**Targeting a prescribed density of WTeSe (P6_3mc) via the biaxial strain in the (0001) plane**

For WTeSe (P6_3mc), the biaxial strain in the (0001) plane required for a density of 10.04 g/cm³ within 0.02 g/cm³ is located by successive PBE+D3(BJ) runs in GPAW 26.7.0. Calculations are available only at the following settings: -1.5, -0.75, 0, +0.75 and +1.5 %.

At 0 %, the initial calculation yields 9.91 g/cm³. The result so far is too low. Given that stretching a crystal usually lowers its density, -1.5 % is chosen next and yields 10.15 g/cm³.

Taking the last two results as linear gives about -0.81 % for the target. The nearest available setting is -0.75 %, with 10.03 g/cm³. This agrees with the target within the tolerance. The search ends after three runs.